A search over the strain along [110] under uniaxial stress for a target transverse strain in GeO2 (rutile)

For GeO2 (rutile), the task is to find the strain along [110] under uniaxial stress at which the transverse strain comes to 0.420 %, give or take 0.040 %. The runs were done with rigid-ion Morse in LAMMPS. Since the calculations can only be done at -2, -1, +1 and +2 %, the question really comes down to which of these settings gets closest.

Starting at −1 %, the value is 0.204 %. The current result is too low, and a crystal that is stretched in one direction usually shrinks across it. Putting those two together, the next setting to try was −2 %. It gave 0.421 %. Since this is within the tolerance, the search is finished, with two runs in total.